The density of states near the Fermi level of Ti2Ta2Nb2C3 (C2/m) depends on the biaxial strain in the (001) plane. The setting at which it reaches 0.440 states/eV per atom, within 0.005 states/eV per atom, is located here by calculations with LAK in VASP. These calculations start from structures that had been relaxed with r2SCAN. Calculations can be performed only at the following settings: -0.75, 0, +0.75 and +1.5 %.

A first calculation at 0 % yields 0.405 states/eV per atom. As the result is too low and its dependence on the setting is not yet known, a second run is carried out at +1.5 %. The value obtained is 0.472 states/eV per atom. Drawing a straight line through the two most recent results, one expects the target at roughly +0.78 %. At +0.75 %, the nearest setting to this, the value is 0.437 states/eV per atom. It agrees with the target of 0.440 states/eV per atom within the tolerance, which concludes the search.